## Biaxial strain in the (11-20) plane as a control on the volume per atom of MgZnCdO3 (P3m1)

Which biaxial strain in the (11-20) plane gives MgZnCdO3 (P3m1) a volume per atom of 11.380 Å³, within 0.020 Å³, is the question here, and calculations with SevenNet-0 in SevenNet 0.13.0 settle it. Only the settings -2, -1, 0, +1 and +2 % enter the calculations, so the answer must come from among them.

The search starts at 0 %, where the result is 11.142 Å³.

The current result is too low, and stretching a crystal usually gives it more volume. The next run therefore uses +1 % and yields 11.256 Å³.

The two most recent runs define a straight line that meets the target at about +2.1 %. The run at +2 %, the nearest available setting, gives 11.372 Å³.

The value now falls within the tolerance, which ends the search after three runs.